Pressure needed for a chosen volume per atom in Mo2Te3Se (P3m1)

This search uses rev-vdW-DF2 in VASP to find out at which pressure the volume per atom of Mo2Te3Se (P3m1) comes to 22.987 Å³, within 0.090 Å³. The available settings are limited to 0, 1, 2 and 4 GPa.

The first run, at 0 GPa, gives 24.047 Å³. The current value is too high. It is known that pressure lowers the volume per atom, so 2 GPa is the sensible next setting. It gives 23.028 Å³. This is close enough to 22.987 Å³, and the search ends.